We want the volume per atom of MgZn2CdO4 (Pmm2) to come to 12.08 Å³, within 0.02 Å³, and ask which biaxial strain in the (100) plane achieves this. The answer comes from LDA calculations in GPAW 26.7.0. The choice is restricted to -3, -2, -1 and 0 %, since these are the only settings at which a run can be made.

Starting at −2 %, we find 11.97 Å³. So far the value is too low. Physics gives a clear hint here: stretching a crystal usually gives it more volume. Following that hint, we move to 0 % and obtain 12.19 Å³. A linear estimate from the last two runs puts the target near −1.0 %. The nearest setting we can use is −1 %, and it gives 12.08 Å³. This result lies within the tolerance, which completes the search.

Here are all the runs from this section, arranged in the order in which they were performed.

| strain (%) | volume per atom (Å³) |
|---|---|
| −2 | 11.97 |
| 0 | 12.19 |
| −1 | 12.08 |